Using PBEsol in GPAW, we search 13 films with (100) faces that contain germanium for one with a work function of 4.05 eV, allowing a deviation of 0.04 eV. Candidates are calculated one at a time.

The table below collects the mean nearest-neighbour distance of the candidates, taken from earlier calculations.

| candidate | crystal structure | film | mean nearest-neighbour distance (Å) |
|---|---|---|---|
| ZrGe(100) | Pnma | 7.0 Å | 2.64 |
| TiSiGe(100) | Fdd2 | 7.3 Å | 2.51 |
| TiVNiGe(100) | Pmn2_1 | 6.3 Å | 2.47 |
| CaGeBP(100) | P4/nmm | 6.0 Å | 2.21 |
| LaNi2Ge2(100) | I4/mmm | 8.3 Å | 2.45 |
| Zr2SiGe(100) | Pmn2_1 | 5.7 Å | 2.58 |
| NiPtSiGe(100) | Pmn2_1 | 3.5 Å | 2.36 |
| TiCoSiGe(100) | Pmn2_1 | 7.6 Å | 2.37 |
| AuRuGe2(100) | Pmn2_1 | 3.7 Å | 2.49 |
| TiNbSi3Ge(100) | C2 | 8.4 Å | 2.57 |
| LaFeGe3(100) | I4mm | 4.3 Å | 2.55 |
| Ni2SiGe(100) | Pmn2_1 | 8.4 Å | 2.28 |
| TiTaSi2Ge2(100) | C2 | 8.5 Å | 2.56 |

The choice of candidate is guided by earlier results for films with (100) faces that contain germanium, in which a larger mean nearest-neighbour distance mostly came with a smaller work function.

The search starts with AuRuGe2(100), which gives 4.67 eV. Since the result is above the target, we look for a larger mean nearest-neighbour distance. ZrGe(100), at 2.64 Å, gives 2.84 eV. Drawing a straight line through the previous two points, the target should be near a mean nearest-neighbour distance of 2.54 Å. The nearest remaining candidate is LaFeGe3(100), at 2.55 Å, which gives 4.05 eV. Since this is close enough to 4.05 eV, we have found the crystal and stop here after three runs.